Finding the share of Si replaced by Ge that gives SiC (zinc blende) a chosen lattice parameter a

The aim here is to find the share of Si replaced by Ge at which the lattice parameter a of SiC (zinc blende) reaches 4.5118 Å, to within 0.0100 Å. This was done with calculations using PET-OMAD-S in UPET 0.3.1. Only a fixed set of settings was available for the calculations, namely 0, 25, 50, 75 and 100 %, so the answer has to be one of these.

The search began with a run at 100 %, giving 4.5643 Å.

The first run used the setting at one end of the available range, and the value it gave was too high. This meant that only the settings on one side of it were left to try, so the next run used 50 %, which gave 4.4600 Å.

A straight line through the last two runs reaches the target at about 75 %. The nearest available setting is 75 %, which gives 4.5119 Å.

This is within the tolerance, so the search ended here.

The runs are set out below in the order they were done.

\begin{tabular}{lr}
\hline
share replaced (\%) & a (Å) \\
\hline
100 & 4.5643 \\
50 & 4.4600 \\
75 & 4.5119 \\
\hline
\end{tabular}